### Identifying a crystal with a set maximum zone-centre phonon frequency without LO shift among crystals of space group P-4m2

Which of 13 crystals of space group P-4m2 has a maximum zone-centre phonon frequency without LO shift of 666 cm⁻¹, within 20 cm⁻¹? We calculate maximum zone-centre phonon frequency without LO shift for one candidate at a time, at the PBE level with SIESTA 5.4.2.

As a starting point, the table below gives the bulk modulus of each candidate from earlier calculations.

```
candidate  bulk modulus (GPa)
ScInN2                  126.2
CdPbAs2                  45.1
Li2CuS2                  38.0
Zn2TeSe                  48.4
CdCoO2                  114.4
HgZnTe2                  50.7
MnHgS2                   61.6
Al2SbAs                  58.2
CdHgS2                   62.5
GaAlN2                  177.4
MgHgS2                   54.1
Ga2AsP                   70.0
Cd2SeS                   50.1
```

For crystals of space group P-4m2, earlier results show that a higher bulk modulus mostly goes with a higher maximum zone-centre phonon frequency without LO shift. This trend guides the choice of the next candidate.

1. We begin with Li2CuS2, obtaining 458 cm⁻¹.
2. Since the value is too low, Ga2AsP is tried next, having a higher bulk modulus of 70.0 GPa. It yields 350 cm⁻¹.
3. With Ga2AsP, the rule of thumb based on bulk modulus fails, and the result moves away from the target. The search continues. Next is GaAlN2, whose bulk modulus of 177.4 GPa is higher. Its result is 675 cm⁻¹.

With this, the crystal sought is found after three runs.